**A crystal with a target transverse speed of sound among crystals of space group Immm**

I wanted to find, among 11 crystals of space group Immm, one with a transverse speed of sound of 2.271 km/s give or take 0.100 km/s. Each candidate was calculated in turn with PET-OMAD-S in UPET. The table below gives the known mean atomic mass of each candidate.

```
candidate,mean atomic mass (u)
NbPt2,161.02
WGe3O8,44.14
Zr2Ti2NbN5,44.11
Sn3SbAs2,104.62
NiW2B2,89.60
NbPd2,101.92
Mg4AlInB12,20.49
HfTiB4,44.93
Cs2PtS2,105.00
Rb6Te2Se,94.11
Ti2SiGe,49.11
```

Earlier results for crystals of space group Immm suggest that the transverse speed of sound is mostly lower when the mean atomic mass is higher. That guided my choice.

For Mg4AlInB12, my first candidate, the transverse speed of sound is 4.817 km/s. Since the value is too high, the next choice is NbPd2, whose mean atomic mass is higher at 101.92 u. The result is 2.718 km/s. A linear estimate from the last two results gives a mean atomic mass of roughly 119.26 u, so I went with Cs2PtS2 (105.00 u), the closest left, and got 1.677 km/s. To bring the value up, Sn3SbAs2 is chosen for its lower mean atomic mass (104.62 u). Result: 1.949 km/s. So the search ends without a result this time. Given what I've computed and the rule I followed, a mean atomic mass between 101.92 u and 104.62 u is what I'd need, but there's no untried candidate left in that range. The value that came closest was that of Sn3SbAs2, 1.949 km/s, and that was after four runs.